Screening sheets that contain bismuth for a target energy above the bulk

Using PET-OMAD-S+D3(BJ) in UPET, I calculate the energy above the bulk of 12 sheets that contain bismuth one at a time until one reaches 0.777 J/m² within 0.009 J/m².

From earlier calculations I already have the mean nearest-neighbour distance for every candidate:

| candidate | form | mean nearest-neighbour distance (Å) |
|---|---|---|
| ZnBi2Se4 | 2 layers | 2.7382 |
| Bi2Te3 | 3 layers | 3.0576 |
| Bi2S3 | single layer | 2.7480 |
| BiSb3Te4Se2 | single layer | 2.9467 |
| Bi2Sb2Te2SeS3 | 2 layers | 2.7616 |
| BiSbTe2S | 3 layers | 2.9025 |
| BiSbSe3 | single layer | 2.8251 |
| BiSb3Te3Se3 | 2 layers | 2.8491 |
| Bi4Te3S3 | single layer | 2.8237 |
| BiSb5Te9 | single layer | 2.9886 |
| BiAsTe2Se | single layer | 2.8706 |
| BiSbS3 | 2 layers | 2.6849 |

Earlier results for sheets that contain bismuth show that those with a larger mean nearest-neighbour distance mostly have a higher energy above the bulk. I use this to choose the next candidate. The first candidate is ZnBi2Se4, with an energy above the bulk of 0.693 J/m². Since this falls short, the next candidate should have a larger mean nearest-neighbour distance. I choose BiSbSe3, at 2.8251 Å, and get 0.669 J/m². The rule of thumb fails for BiSbSe3: its result is further from the target. So the mean nearest-neighbour distance does not settle it, and I keep searching. As the result falls short of the target, we turned to a crystal with a larger mean nearest-neighbour distance, namely BiSb3Te4Se2 (2.9467 Å), which yields 0.710 J/m². The result is below the target. Next is BiSb5Te9, with a larger mean nearest-neighbour distance of 2.9886 Å, which gives 0.782 J/m². This is the crystal I was looking for, so the search ends here.